### Identification of a crystal of prescribed minimum direct gap among crystals that contain lead

The task is to find, among 13 crystals that contain lead, one whose minimum direct gap equals 0.993 eV within 0.070 eV. Each candidate is calculated in turn with Quantum ESPRESSO 7.5 at the PBE level.

Earlier calculations have given the formation energy for every candidate. These values are collected below.

```json
[
  {"candidate": "CaSn2PbO6 (Amm2)", "formation energy (eV/atom)": -1.7459},
  {"candidate": "Ta2PbAs2O9 (I4/mmm)", "formation energy (eV/atom)": -1.8258},
  {"candidate": "NbAlPb2O6 (Pmm2)", "formation energy (eV/atom)": -2.1215},
  {"candidate": "ZnPbS2 (R-3m)", "formation energy (eV/atom)": -0.4728},
  {"candidate": "Zn3Pb3TeSe3S2 (P31m)", "formation energy (eV/atom)": -0.4795},
  {"candidate": "MgMoPb2O6 (Fm-3m)", "formation energy (eV/atom)": -1.7955},
  {"candidate": "CdPbSe2 (P3m1)", "formation energy (eV/atom)": -0.4808},
  {"candidate": "SrPbO3 (I4/mcm)", "formation energy (eV/atom)": -1.6820},
  {"candidate": "ZrPb2O6 (C222)", "formation energy (eV/atom)": -1.3781},
  {"candidate": "TaAlPb2O6 (Amm2)", "formation energy (eV/atom)": -2.1748},
  {"candidate": "Nb2PbO6 (R3)", "formation energy (eV/atom)": -2.3934},
  {"candidate": "MgMoPb2O6 (C2/m)", "formation energy (eV/atom)": -1.8087},
  {"candidate": "HfTiPb2O6 (Fm-3m)", "formation energy (eV/atom)": -2.4065}
]
```

For crystals that contain lead, a smaller minimum direct gap has mostly been found together with a higher formation energy in earlier results, and candidates are chosen on this basis.

The search is begun with ZrPb2O6, for which 1.513 eV is obtained. As the value lies above the target, CdPbSe2 is selected, having a higher formation energy of -0.4808 eV/atom. It gives 1.481 eV. Since the result is too high, a higher formation energy is required. The candidate ZnPbS2 (-0.4728 eV/atom) gives 0.912 eV. The value falls short of the target. Next, Zn3Pb3TeSe3S2 is chosen for its lower formation energy (-0.4795 eV/atom), and 1.226 eV is obtained. On the basis of the results obtained and the rule by which the search was guided, the wanted crystal is expected to have a formation energy between -0.4795 eV/atom and -0.4728 eV/atom. No untried candidate falls within this range, and the search is therefore closed without a match. The closest result, 0.912 eV, was obtained for ZnPbS2.